Among 14 crystals of space group Imma, a crystal is sought whose shear modulus equals 36.7 GPa to within 2.0 GPa. Candidates are calculated one after the other with SevenNet-0 in SevenNet 0.13.0.

For each candidate, the formation energy has been obtained in earlier calculations. These values are as follows.

```
candidate	formation energy (eV/atom)
SrPbO3	-1.7574
YAlO3	-3.3235
LiCuPd	-0.2565
LaAlO3	-3.3442
TiTaAl4	-0.4090
HfNiMo	-0.3354
SrPtRu	-0.2770
ZnGeSnO4	-1.2624
WMoSi4	-0.4941
HfVW	-0.1841
ZnCdSnO4	-1.4116
BaPdS2	-1.0360
ScAlO3	-3.2345
ZnCdSiO4	-1.6823
```

Within crystals of space group Imma, earlier results show a lower shear modulus mostly accompanying a higher formation energy, which guides the selection.

Starting with BaPdS2, the calculation gives a shear modulus of 18.1 GPa. As the value falls short of the target, the next candidate is chosen with a lower formation energy. This is SrPbO3 (-1.7574 eV/atom), which yields 41.9 GPa. A straight line through the last two results puts the target at a formation energy of about -1.5998 eV/atom. Of those left, ZnCdSiO4 comes nearest (-1.6823 eV/atom), and it gives 58.9 GPa. The result for ZnCdSiO4 does not follow the rule of thumb, as it moved away from the target. The formation energy is therefore not all that matters, and the search is continued. Since the value is too high, a candidate with a higher formation energy follows, namely ZnGeSnO4 with -1.2624 eV/atom. The calculation gives 36.8 GPa. The result matches the target of 36.7 GPa, so this is the crystal that was looked for.